Finding the thickness of a film with (010) faces that gives TiPtSi (Pnma) a chosen surface energy

Using MACE-MPA-0+D3(BJ) in MACE, we look for the thickness of a film with (010) faces at which TiPtSi (Pnma) has a surface energy of 2.93 J/m², give or take 0.01 J/m². Calculations are available only at the following settings: 3.8, 5.7, 7.6 and 9.5 Å.

The first run, at 9.5 Å, gives 2.95 J/m². With the first result too high and the first setting already at the edge of the range, there is only one direction left to search. Running 7.6 Å next gives 2.93 J/m². This meets the target within the tolerance, and the search is complete after two runs.